The density of HfSe2 (R-3m) should come to 7.09 g/cm³, within 0.03 g/cm³. The question is which biaxial strain in the (0001) plane achieves this, and r2SCAN+D3(BJ) calculations in VASP 6.6.1 settle it. Runs were possible at a fixed set of values, namely -3, -1.5, 0, +1.5 and +3 %.

At 0 %, the first calculation yields 7.25 g/cm³. A known effect guides the next step: stretching a crystal usually lowers its density. The value so far is too high. So the search moves to +3 %. That run gives 6.94 g/cm³. Following a straight line through the last two points leads to about +1.5 %. The nearest setting on offer is +1.5 %, and it yields 7.09 g/cm³. That is within the tolerance, so the search ends here.